Our candidates are 13 films with (100) faces that contain fluorine. The goal is an electron affinity of 2.27 eV, within 0.20 eV. Each calculation uses PBEsol in Quantum ESPRESSO 7.5 and covers one crystal. Earlier calculations give the mean nearest-neighbour distance of each candidate. Here they are.

```
candidate          crystal structure    film  mean nearest-neighbour distance (Å)
CoF2(100)                     rutile   9.2 Å                                1.961
CaCdF4(100)                     C2/m  12.5 Å                                2.321
YOF(100)                      P4/nmm   3.8 Å                                2.131
MnZnCl2F2(100)                  Cmmm   6.8 Å                                2.121
Mg3Br4F2(100)                 I4/mmm  15.4 Å                                2.261
NaMgF3(100)                     Pnma   5.5 Å                                1.989
Cs2IF(100)                    P4/mbm   8.7 Å                                3.025
SrZnNF(100)                   P4/nmm   7.3 Å                                2.154
YTeF(100)                     P4/nmm  12.2 Å                                2.521
AlFeF5(100)                     Immm   3.6 Å                                1.789
PdF4(100)                     I4_1md  13.2 Å                                1.896
Ba2Mn2Se2OF2(100)             I4/mmm   4.2 Å                                2.405
BaLiTeF(100)                  P4/nmm   6.7 Å                                2.590
```

We can lean on earlier results for films with (100) faces that contain fluorine. In those, crystals with a larger mean nearest-neighbour distance mostly had a smaller electron affinity. The choice follows this trend.

First up is AlFeF5(100), with an electron affinity of 4.74 eV. The result is too high. We move to a larger mean nearest-neighbour distance and take SrZnNF(100) (2.154 Å). It gives 3.59 eV. A straight line through the last two results puts the target at a mean nearest-neighbour distance of about 2.573 Å. Of the crystals left, BaLiTeF(100) comes nearest, at 2.590 Å. It gives 2.25 eV. The search is over after three runs: this crystal is the one we were looking for.